This record covers a search among 16 crystals of three elements for a minimum direct gap of 4.570 eV within 0.100 eV. The minimum direct gap of each candidate was calculated individually, using PBEsol in the unnamed code. The table below records the formation energy of each candidate, as obtained in earlier calculations.

\begin{tabular}{lrr}
\hline
candidate & structure & formation energy (eV/atom) \\
\hline
SrCaTe2 & P4/mmm & -1.68 \\
Mg5Se2S3 & Cm & -1.33 \\
Ba3Ta2O8 & R-3m & -3.02 \\
VBiSe4 & P2\_1/m & -0.32 \\
Na2GeO2 & P2\_12\_12\_1 & -1.49 \\
ZrSn3S8 & R-3m & -0.67 \\
Cd6SeS5 & P-62m & -0.50 \\
ScTaO4 & Pmn2\_1 & -3.14 \\
AlAuS2 & P6\_3/mmc & -0.75 \\
Mg4Se3S & P-6m2 & -1.25 \\
ScGa3O6 & Cm & -2.28 \\
Al5SbAs4 & Imm2 & -0.36 \\
CdTiO3 & R-3 & -2.34 \\
LaAl3O6 & P3m1 & -2.68 \\
MgZn2Te3 & Imm2 & -0.53 \\
Zn2HgTe3 & P1 & -0.20 \\
\hline
\end{tabular}

For crystals of three elements, earlier results indicated that the minimum direct gap was mostly smaller where the formation energy was higher. The search made use of this.

The first candidate was Al5SbAs4, with a minimum direct gap of 0.826 eV. With the result too low, the search moved to a lower formation energy: Ba3Ta2O8 (−3.02 eV/atom), which gave 4.576 eV. The requirement was met, and no further crystals were examined.